To find a crystal with a density of 4.906 g/cm³ (within 0.050 g/cm³) among 9 crystals of space group I4_1/amd that contain oxygen, I ran LDA calculations in CP2K 2026.2, one candidate after another. The mean atomic mass of each candidate, which was already available, is shown in the table that follows.

| candidate | mean atomic mass (u) |
|---|---|
| ZrO2 | 41 |
| SnO2 | 50 |
| GeO2 | 35 |
| SiO2 | 20 |
| YAsO4 | 38 |
| YPO4 | 31 |
| YSbO4 | 46 |
| YVO4 | 34 |
| LaVO4 | 42 |

I chose candidates with one trend in mind: in earlier results for crystals of space group I4_1/amd that contain oxygen, those with a higher mean atomic mass tend to have a higher density.

I started with YVO4, which came out at 4.428 g/cm³.

With the result too low, I turned to ZrO2, which has a higher mean atomic mass (41 u), and obtained 4.912 g/cm³.

This crystal fits the target, so no further candidates needed checking.